Calculations with vdW-DF3-opt1 in Quantum ESPRESSO determine the share of Si replaced by Ge that brings the lattice parameter c of MoSi2 (P6_222) to 6.7385 Å within 0.0040 Å. Only the settings 0, 33.3, 50, 83.3 and 100 % are available for runs.

The first run, at 33.3 %, gives 6.6563 Å. Too low. One run does not show which way to go, so a second run at 0 %: 6.6010 Å.

The last two runs, joined by a straight line, put the target near 83 %. At 83.3 %, the closest setting available: 6.7268 Å. Right direction, not far enough. Next 100 %: 6.7487 Å. Neither 83.3 % nor 100 %, the two settings whose results enclose 6.7385 Å, is within tolerance. 100 % is closer, giving 6.7487 Å. A straight line between them places the target at approximately 92 %.